## Cd4TeSeS2 (P3m1): volume per atom against strain along [0001] under uniaxial stress

This section determines, by AM05 calculations in VASP, the strain along [0001] under uniaxial stress that brings the volume per atom of Cd4TeSeS2 (P3m1) to 28.127 Å³ within 0.020 Å³. Calculations are available only at the following settings: -3, -2, -1 and 0 %.

The search begins at 0 %, where the value obtained is 28.222 Å³.

The setting -1 % is chosen next, since the value so far is too high and stretching a crystal usually gives it more volume. The calculation at -1 % gives 28.118 Å³.

The tolerance is met, and no further runs are needed. The search took two runs.